## Screening films with (11-20) faces that contain tin for a target surface energy

The task is to identify, among 12 films with (11-20) faces that contain tin, one with a surface energy of 0.595 J/m² within 0.050 J/m². Calculations with PET-MAD-S 1.6 in UPET are carried out for one candidate at a time. For each candidate, the mean nearest-neighbour distance has been determined in earlier calculations. These values are as follows.

\begin{tabular}{lrrr}
\hline
candidate & crystal structure & film & mean nearest-neighbour distance (Å) \\
\hline
Li2SnN2(11-20) & P-3m1 & 8.1 Å & 2.06 \\
GeSn2Te2Se(11-20) & P3m1 & 8.5 Å & 2.79 \\
Li2MgGe2Sn(11-20) & R3m & 9.0 Å & 2.68 \\
Sn2PbSe3(11-20) & P-3m1 & 8.5 Å & 2.78 \\
InAuPdSn(11-20) & P3m1 & 8.4 Å & 2.70 \\
Si3SnC4(11-20) & P3m1 & 8.0 Å & 1.87 \\
SnPb4Te5(11-20) & R-3m & 4.5 Å & 3.01 \\
ZnPtSn2(11-20) & P-3m1 & 8.8 Å & 2.63 \\
InAuSn(11-20) & R-3m & 9.3 Å & 2.82 \\
CdSnTe2(11-20) & R-3m & 6.5 Å & 2.89 \\
Sn2PbS3(11-20) & P-3m1 & 4.1 Å & 2.63 \\
NaSnP(11-20) & P6\_3mc & 5.8 Å & 2.64 \\
\hline
\end{tabular}

Earlier results for films with (11-20) faces that contain tin show that those with a larger mean nearest-neighbour distance mostly have a lower surface energy, and this guides the choice of candidates.

1. The search started from InAuPdSn(11-20), for which the calculated surface energy is 0.912 J/m².
2. The result lies above the target. Accordingly, CdSnTe2(11-20) was selected, whose mean nearest-neighbour distance of 2.89 Å is larger. Its calculation yielded 0.384 J/m².
3. The last two results, taken on a straight line, point to a mean nearest-neighbour distance of approximately 2.81 Å. This is best matched among the remaining crystals by InAuSn(11-20), with 2.82 Å. The result was 0.595 J/m².

This crystal meets the requirement, and the search is accordingly closed.